### The thickness of a film with (010) faces at which AlAuS3 (Cc) reaches a target band gap

For AlAuS3 (Cc), we search for the thickness of a film with (010) faces at which the band gap equals 1.116 eV within 0.040 eV. All runs use PBE in CP2K. The structures come from a prior relaxation with PBEsol. Only 5.6, 11.3, 16.9 and 22.5 Å are available as settings for the runs.

The search begins at 16.9 Å, which gives 0.431 eV. This falls short of the target, and one point cannot tell the direction. A second run at 22.5 Å gives 0.271 eV.

The last step went the wrong way, so we try 11.3 Å, on the other side. It gives 0.692 eV. Still short of the target, we step further to 5.6 Å, which returns 1.139 eV. That is close enough to the target 1.116 eV, and the search ends. It takes four runs in total.